For 10 crystals of space group P-4m2, the question is which one reaches a band gap of 0.951 eV within 0.040 eV. One candidate after another is calculated with revPBE, using GPAW 26.7.0. For the relaxation of the structures, which was done first, PBE was used. Known values of the mean atomic mass for all candidates appear in the table below.

| candidate | mean atomic mass (u) |
|---|---|
| InBP2 | 46.89 |
| Ga4BiN3 | 66.24 |
| InAlSb2 | 96.33 |
| GaAlSb2 | 85.06 |
| AlGa2InSb4 | 96.04 |
| Fe3Co3Pt2 | 91.81 |
| InAuSb2 | 138.83 |
| Al4Sb3As | 68.52 |
| Ga2AsP | 61.34 |
| Ga4BiSb3 | 106.64 |

Earlier results for crystals of space group P-4m2 show that those with a higher mean atomic mass mostly have a smaller band gap, and this guides the choice.

First in line is GaAlSb2. Its calculated band gap is 0.439 eV. Because the last result is too low, Ga2AsP is chosen next for its lower mean atomic mass, 61.34 u. It yields 0.947 eV. With this value inside the tolerance, the search is complete after two runs.